**Matching a target density within crystals that contain silicon**

We screen 11 crystals that contain silicon for a density of 7.71 g/cm³, allowing 0.20 g/cm³, with sequential RPBE calculations in GPAW 26.7.0.

The table below lists the mean atomic mass, which we know in advance for all candidates.

```
candidate    structure  mean atomic mass (u)
Si5Ge             P3m1                    36
SiGe             P-3m1                    50
TiSiO4           F-43m                    23
SiGe3             P3m1                    61
Si5Pb             P3m1                    58
NiPdSi2           P4mm                    55
SiC          rock salt                    20
Ru4Si3Pb            R3                    87
TiSiC2            P3m1                    25
SiSn       zinc blende                    73
Si5Sn             P3m1                    43
```

For crystals that contain silicon, a higher mean atomic mass mostly goes with a higher density in earlier results. We use this trend to choose the next candidate.

The search begins with SiGe, which yields 3.71 g/cm³.

Since the result is too low, the next candidate has a higher mean atomic mass. Ru4Si3Pb (87 u) gives 9.53 g/cm³.

A straight line through the last two results puts the target at a mean atomic mass of about 75 u. Of the remaining candidates, SiSn comes closest (73 u) and gives 4.26 g/cm³.

The results to date and the search rule narrow the mean atomic mass of the wanted crystal to the range from 73 u to 87 u. No candidate that we have not yet tried falls within it, so the search stops after three runs. The closest value comes from Ru4Si3Pb, at 9.53 g/cm³.